**Candidates for a given band gap among crystals that contain nitrogen**

It is to be found which of 13 crystals that contain nitrogen reaches a band gap of 2.6 eV to within 0.1 eV. For this, revTPSS calculations in VASP 6.6.1 are run on one candidate at a time. Prior to these calculations, all structures were relaxed with PBE. The table below lists the known mean atomic mass of each candidate.

| candidate | structure | mean atomic mass (u) |
|---|---|---|
| WMoN2 | P-3m1 | 76.95 |
| Si2GeN4 | R3m | 26.40 |
| Nb4N5 | I4/m | 49.07 |
| YSc3InN5 | R3m | 40.86 |
| Zr3Ti3V2C4N4 | P2/m | 38.95 |
| ScGa2B3N6 | P3m1 | 25.07 |
| YAlGa2N4 | Pm | 38.92 |
| Ge5SnN8 | I-4 | 42.42 |
| TiMoN2 | P4/mmm | 42.96 |
| AlGa2B3N6 | P3m1 | 23.57 |
| ZrTi5N6 | C2/m | 34.55 |
| CsHfCuN2 | P-4m2 | 80.59 |
| Si3Ge3N8 | Pm | 29.59 |

The selection is guided by a trend seen in earlier results for crystals that contain nitrogen: where the mean atomic mass is higher, the band gap is mostly smaller.

1. A first calculation was made for YSc3InN5, giving 0.5 eV.
2. Since the result was too low, AlGa2B3N6 was chosen next for its lower mean atomic mass of 23.57 u. A value of 2.6 eV was obtained.

This crystal is therefore taken to be the one sought, and the search is concluded after two runs.